Among 13 films with (100) faces, we look for an ionisation energy of 6.60 eV, allowing a tolerance of 0.10 eV. The ionisation energy is computed with r2SCAN+rVV10 in VASP 6.6.1, one candidate at a time. The geometries were taken from a preceding relaxation with PBEsol. The band gap of each candidate is known from earlier calculations and is listed in the following table.

| candidate | crystal structure | film | band gap (eV) |
|---|---|---|---|
| MgZn4S5(100) | I-4 | 4.3 Å | 2.5 |
| AlGa4As4P(100) | I-4m2 | 8.0 Å | 1.3 |
| Li2SnO3(100) | Cmc2_1 | 15.1 Å | 2.7 |
| Mg4CdS5(100) | I-4m2 | 4.0 Å | 3.4 |
| GeTe(100) | – | 12 Å, Ge at the surface | 0.4 |
| MgHg4Te5(100) | I-4m2 | 4.6 Å | 1.6 |
| SiO2(100) | rutile | 8.4 Å | 5.5 |
| TiO2(100) | C2/m | 11.7 Å | 3.2 |
| CsInSe3(100) | P2_1/c | 8.0 Å | 2.2 |
| YAgTe2(100) | P-42_1m | 17.3 Å | 0.9 |
| HfTiO4(100) | I-4m2 | 7.8 Å | 3.4 |
| AlBN2(100) | Pmn2_1 | 12.7 Å | 3.2 |
| Sr2Ca2SiGe(100) | Pmn2_1 | 9.8 Å | 0.4 |

Earlier results for films with (100) faces show a tendency for the ionisation energy to be higher when the band gap is larger. This is used to guide the selection.

1. The first candidate is TiO2(100), with an ionisation energy of 7.87 eV.
2. The value exceeds the target, so we turn to a smaller band gap and calculate CsInSe3(100) (2.2 eV), which yields 4.93 eV.
3. A straight line through the last two results puts the target at a band gap of about 2.8 eV. Of the crystals left, Li2SnO3(100) comes nearest, with 2.7 eV, and gives 6.54 eV.

This value agrees with the target of 6.60 eV within the tolerance, so this crystal is the one looked for.